## Identifying, among crystals of four elements, a crystal with the required formation energy

Among 12 crystals of four elements, we seek one whose formation energy is −1.706 eV/atom within 0.100 eV/atom, calculating candidates one by one with PBEsol in GPAW.

The candidates, together with their mean atomic mass, already known, are set out below.

```json
[
  {"candidate": "Ba3Hf2SnO9 (P-3m1)", "mean atomic mass (u)": 68.78},
  {"candidate": "Hf4Si4Te3S (I4mm)", "mean atomic mass (u)": 103.43},
  {"candidate": "AlGaIn2As4 (Pmm2)", "mean atomic mass (u)": 78.25},
  {"candidate": "TiMo3CN3 (P3m1)", "mean atomic mass (u)": 48.72},
  {"candidate": "Ta4Ge2SnC3 (P3m1)", "mean atomic mass (u)": 102.38},
  {"candidate": "GeSnTeSe (R3m)", "mean atomic mass (u)": 99.48},
  {"candidate": "Ba2ScTaO6 (P4/mmm)", "mean atomic mass (u)": 59.66},
  {"candidate": "NaCo2AgO4 (C2/m)", "mean atomic mass (u)": 39.09},
  {"candidate": "Ca2TiNbO6 (P4/mmm)", "mean atomic mass (u)": 31.69},
  {"candidate": "WMoTeO9 (P2/m)", "mean atomic mass (u)": 45.95},
  {"candidate": "AgAuPd2Sb2 (P3m1)", "mean atomic mass (u)": 126.87},
  {"candidate": "Na4SiCS6 (C2)", "mean atomic mass (u)": 27.03}
]
```

For crystals of four elements, previous results indicate that the formation energy tends to be higher when the mean atomic mass is higher. This tendency informs which candidate is tried.

The calculation for Hf4Si4Te3S, the first candidate, yields −0.863 eV/atom. As the result exceeds the target, the next candidate should have a lower mean atomic mass. AlGaIn2As4, with 78.25 u, yields −0.271 eV/atom. The calculation for AlGaIn2As4 runs counter to the rule of thumb and takes the result further from the target. Clearly, the mean atomic mass is not the whole story, and the search continues. To lower the result, a candidate with a lower mean atomic mass is needed, and WMoTeO9 (45.95 u) is calculated next, giving −1.653 eV/atom. The target of −1.706 eV/atom is matched to within the tolerance, and the search among the crystals stops here.